The target was a mean nearest-neighbour distance of 2.4083 Å, within 0.0300 Å. The candidates were 16 crystals of space group P3m1. I calculated one at a time, with PET-OMat-S in UPET 0.3.1.

Here are the candidates with their known mean atomic masses:

```json
[
  {"candidate": "SiGe5", "mean atomic mass (u)": 65.21},
  {"candidate": "InB3P2N2", "mean atomic mass (u)": 29.65},
  {"candidate": "Co3Ni4Cu3", "mean atomic mass (u)": 60.22},
  {"candidate": "TiTa2Co8Mo", "mean atomic mass (u)": 81.43},
  {"candidate": "Sc2AsN", "mean atomic mass (u)": 44.71},
  {"candidate": "FeCo3Pd2", "mean atomic mass (u)": 74.25},
  {"candidate": "Al8Sb3As4N", "mean atomic mass (u)": 55.93},
  {"candidate": "Hg2SeS", "mean atomic mass (u)": 128.05},
  {"candidate": "TiTa3N2", "mean atomic mass (u)": 103.12},
  {"candidate": "Si5Ge6Pb", "mean atomic mass (u)": 65.28},
  {"candidate": "AlBN2", "mean atomic mass (u)": 16.45},
  {"candidate": "HfTiTaN3", "mean atomic mass (u)": 74.89},
  {"candidate": "Si5Ge7", "mean atomic mass (u)": 54.07},
  {"candidate": "GaIn2SbP2", "mean atomic mass (u)": 80.51},
  {"candidate": "TiInAs2", "mean atomic mass (u)": 78.13},
  {"candidate": "HfTaNb2N4", "mean atomic mass (u)": 75.16}
]
```

The choice follows a trend seen for crystals of space group P3m1: where the mean atomic mass is higher, the mean nearest-neighbour distance is mostly larger too.

The first run was for Si5Ge6Pb. It gave a mean nearest-neighbour distance of 2.4510 Å. The result was above the target. So I went to a lower mean atomic mass and chose Co3Ni4Cu3 (60.22 u). That gave 2.4688 Å. Co3Ni4Cu3 went the wrong way, despite the rule of thumb. Mean atomic mass clearly isn't the whole story. The search continued. Being above the target, the result points to a crystal with a lower mean atomic mass. For Al8Sb3As4N, with 55.93 u, the calculation gives 2.4313 Å. That matches 2.4083 Å within the tolerance. This is the one. It took three runs.